The task is to find the pressure that gives GaN (wurtzite) an elastic constant C11 of 395.7 GPa within 3.0 GPa. Each run is a PBEsol calculation in Quantum ESPRESSO 7.5. Calculations can only be done at 0, 3, 6, 9 and 12 GPa.

At 0 GPa, the first calculation gives 345.2 GPa. The first result, taken at the outermost setting, was under the target. The search can only move one way from there, so 6 GPa followed, giving 372.0 GPa. A linear estimate from the last two points puts the target near 11.3 GPa. The closest setting that can be run is 12 GPa, and it gives 395.9 GPa. That meets the target within the tolerance, and the search ends there.

All runs mentioned so far are collected below in the order they were run.

```
pressure (GPa)	C11 (GPa)
0	345.2
6	372.0
12	395.9
```